Tuning the volume per atom of HfTi3Si4 (Pm) by strain along [100] under uniaxial stress

Calculations with PET-OMat-S, run in UPET 0.3.1, were set up to find the strain along [100] under uniaxial stress at which the volume per atom of HfTi3Si4 (Pm) reached 15.30 Å³, give or take 0.02 Å³. Only a fixed set of settings was available for the simulations: -4.5, -3, -1.5 and 0 %.

A first calculation at -4.5 % yielded 15.19 Å³. With the current value too low, the search drew on a basic fact: stretching a crystal usually gives it more volume. Following it, the next run was made at -1.5 % and gave 15.42 Å³. Fitting a straight line to the last two runs gave an estimate of about -3.1 %. The closest available setting was -3 %, and it yielded 15.30 Å³. With that, the target of 15.30 Å³ was met, and the search stopped.